Which of the 11 films that contain potassium reaches an electron affinity of 1.5 eV, within 0.1 eV? The candidates are calculated in turn with HSE06, using VASP 6.6.1. Before the present calculations, all structures were relaxed with PBEsol. For each candidate, the band gap has already been calculated. These values are collected in the following table.

```
candidate         crystal structure                     film  band gap (eV)
Rb2KI3(001)                       –  10 Å, Rb at the surface            4.9
KZnP(11-20)                       –    8 Å, K at the surface            2.2
KSn2AsBr2(11-20)              P-6m2                    4.2 Å            1.8
KHS(010)                     P2_1/m                    9.7 Å            4.2
KCaCO3F(11-20)                    –    8 Å, O at the surface            5.5
RbKZn2P2(11-20)                   –   8 Å, Rb at the surface            2.0
KMg3Tl2Bi3(100)                   –   7 Å, Tl at the surface            0.6
KF(001)                   rock salt                   16.0 Å            6.7
K2NaF3(110)                       –  11 Å, Na at the surface            6.5
KNaI2(11-20)                   R-3m                    9.4 Å            4.4
KMgBi(100)                        –    7 Å, K at the surface            0.8
```

In earlier results for films that contain potassium, the band gap and the electron affinity mostly move in opposite directions: a larger band gap goes with a smaller electron affinity. This is used to select the next candidate. The first candidate is KSn2AsBr2(11-20), and its electron affinity comes out as 3.0 eV. Since the value lies above the target, KCaCO3F(11-20) follows, with its larger band gap of 5.5 eV. It yields 1.6 eV. The result falls within the tolerance, and the search among the crystals stops here after two runs.